For Si7Ge8C (Cm), I searched for the pressure that gives a volume per atom of 18.656 Å³, within 0.060 Å³. The runs used LDA in VASP 6.6.1. I can only run it at 0, 2, 4 and 6 GPa.

I started at 0 GPa. That gives 19.433 Å³. Right now the value is too high. Since pressure lowers the volume per atom, I moved to 2 GPa. The value there is 19.028 Å³.

A straight line through the last two runs reaches the target at about 3.8 GPa. The nearest available setting is 4 GPa, which gives 18.660 Å³. That is within the tolerance, so the search stops here.